The aim is to find the biaxial strain in the (0001) plane at which the mean nearest-neighbour distance of PtBiSb (R3) reaches 2.742 Å, within 0.001 Å. Calculations with PBE in SIESTA are used to answer this. Only the settings -1.5, -1, -0.5 and 0 % were available for the runs.

A first calculation at 0 % returns 2.766 Å. At this point the result is too high. It is known that stretching a crystal usually moves its atoms apart. This points the search toward -1 %, where the value is 2.750 Å. A straight line through the last two runs reaches the target at about -1.50 %. The nearest available setting is -1.5 %, which gives 2.742 Å. This is within the tolerance of the target, so the search ends here.